Lattice parameter b of SiC (Pmma) as a function of pressure

At which pressure does the lattice parameter b of SiC (Pmma) reach 3.421 Å, within 0.002 Å? Calculations with r2SCAN in GPAW are used to find out. For this, the options are 0, 2, 4 and 8 GPa, with nothing outside that list.

We start at 0 GPa, which gives 3.427 Å. So far the result is too high, and pressure usually shortens the lattice parameters. That points to 4 GPa, and the run there gives 3.414 Å. A linear estimate from the last two runs points to about 1.8 GPa. The closest setting we can use is 2 GPa, and it gives 3.420 Å. Close enough to 3.421 Å, so no further runs are needed.